Finding the strain along [110] under uniaxial stress at which Ba4Sb2O (I4/mmm) reaches a wanted volume per atom

Using VASP with PBE, we search for the strain along [110] under uniaxial stress at which the volume per atom of Ba4Sb2O (I4/mmm) equals 36.447 Å³, allowing 0.060 Å³. Runs can be performed at -3, -1.5, 0, +1.5 and +3 %, but not at any intermediate setting.

Starting at 0 %, we obtain 36.755 Å³. Given that stretching a crystal usually gives it more volume, we step from a result that is too high to -1.5 %. There we find 36.480 Å³. That result meets the target of 36.447 Å³ within the tolerance, and we stop after two runs.